Strain along [001] under uniaxial stress as a control on the minimum direct gap of Zr3HfO8 (P-4m2)

At which strain along [001] under uniaxial stress would the minimum direct gap of Zr3HfO8 (P-4m2) come to 6.182 eV, within 0.006 eV? We answered this with HSE06@PBE runs in GPAW 26.7.0. The structures had been relaxed beforehand with PBE. The available runs covered 0, +1.2, +2.4 and +3.6 % and no other settings.

The first run, at 0 %, gave 6.141 eV.

Because the first run, at an extreme setting, already gave a value that was too low, the search could only move in one direction. +2.4 % came next and gave 6.213 eV.

A linear estimate from the last two runs put the target near +1.4 %, so we ran at +1.2 %, the closest setting available. It gave 6.178 eV.

It was within the tolerance, so the search stopped there.